**The minimum direct gap of crystals that contain molybdenum: locating a match**

The task: find, among 10 crystals that contain molybdenum, a crystal whose minimum direct gap equals 1.59 eV to within 0.10 eV. GLLB-SC calculations in GPAW handle one candidate at a time. The structures come from a prior relaxation with PBE+D3(BJ).

We start from the known mean atomic mass of all candidates:

| candidate | mean atomic mass (u) |
|---|---|
| WMo3Se4S4 (Pm) | 76.3 |
| W3MoSe6S2 (P3m1) | 98.8 |
| WMo2Se2S4 (Cm) | 73.5 |
| Mo4Te3SeS4 (Cm) | 81.2 |
| Mo3Se5S (Cm) | 79.4 |
| Mo2Te3Se (P3m1) | 108.9 |
| ZrMo2O8 (P-3m1) | 37.4 |
| WMoS4 (P-6m2) | 68.0 |
| MoGeN2F4 (Amm2) | 34.1 |
| Mo2TeSeS2 (P3m1) | 77.1 |

For crystals that contain molybdenum, earlier results link a higher mean atomic mass mostly to a smaller minimum direct gap. We pick candidates with this in mind.

We start with W3MoSe6S2, which gives 0.81 eV. The result falls short of the target. Next comes Mo4Te3SeS4, whose mean atomic mass is lower at 81.2 u, and it yields 0.60 eV. Mo4Te3SeS4 goes against the rule of thumb and moves away from the target. The mean atomic mass alone does not decide, and we go on. We need a lower mean atomic mass and take WMo2Se2S4, with 73.5 u. It returns 1.80 eV. A straight line through the last two results places the target at a mean atomic mass of about 74.8 u. Among the remaining candidates, WMo3Se4S4 comes nearest, with 76.3 u, and gives 1.53 eV. This meets the target 1.59 eV, so this crystal is the one we look for. The search ends after four runs.